Finding the strain along [0001] under uniaxial stress that gives BaSrBrN (R3m) a chosen density

At which strain along [0001] under uniaxial stress does the density of BaSrBrN (R3m) reach 5.06 g/cm³, within 0.01 g/cm³? Calculations with PBEsol in VASP 6.6.1 answer this. Calculations are available only at -1.2, 0, +1.2 and +2.4 %.

At +2.4 %, the first result is 5.00 g/cm³. The result so far was too low. Since stretching a crystal usually lowers its density, the next run used +1.2 %. It gave 5.03 g/cm³. A linear estimate from the last two runs puts the target near 0.0 %. The closest setting is 0 %, which gives 5.06 g/cm³. This is close enough to the target. The search took three runs in all.